Which share of P replaced by C gives TaNbP2 (Pmm2) the lattice parameter b we want

What share of P replaced by C puts the lattice parameter b of TaNbP2 (Pmm2) at 3.21 Å? Within 0.04 Å is good enough. We try settings one by one with PET-OMat-S in UPET 0.3.1. The choices are 0, 12.5, 62.5, 87.5 and 100 %. Those are the only settings we can run.

First run: 62.5 %. Result: 3.10 Å. The value is too low. To see which way it moves, we need a second run. At 100 % it's 2.89 Å. That moved us away from the target. So next is 0 %, on the other side. We get 3.34 Å. Draw a straight line through the last two runs. It hits the target at about 29 %. The nearest setting we can use is 12.5 %. There we get 3.29 Å. Look at 12.5 % and 62.5 %. They are next to each other, and 3.21 Å lies between their results. But neither is within the tolerance. 12.5 % is closer, with 3.29 Å. If we join the two results with a straight line, we reach 3.21 Å at roughly 34 %.